Among 10 crystals of space group I-4m2, a crystal with a minimum optical phonon frequency of 89.57 cm⁻¹, within 3.00 cm⁻¹, is sought. Calculations with PBEsol in the unnamed plane-wave code are carried out for one candidate after another.

For each candidate, the bulk modulus had already been calculated. These values are collected in the table below.

| candidate | bulk modulus (GPa) |
|---|---|
| Hf2SiGeO8 | 220.20 |
| LiIn2BiSe2 | 32.32 |
| Zn3Be2SeS4 | 82.29 |
| GaIn2Bi3 | 37.61 |
| In2CuAsTe2 | 52.39 |
| Mg2Zn2CdSe5 | 54.60 |
| SrCuPdGe2 | 86.49 |
| Mg2Zn2CdS5 | 65.93 |
| Mg2Zn2CdTe5 | 42.16 |
| LaTaSi2O8 | 193.94 |

A trend known from earlier results for crystals of space group I-4m2 was used: a higher bulk modulus mostly goes with a higher minimum optical phonon frequency. The search begins with LiIn2BiSe2, which gives 22.59 cm⁻¹. Since the value is too low, a candidate with a higher bulk modulus is chosen. LaTaSi2O8 (193.94 GPa) gives 88.93 cm⁻¹. The target 89.57 cm⁻¹ is thereby met, so this crystal was taken as the one looked for.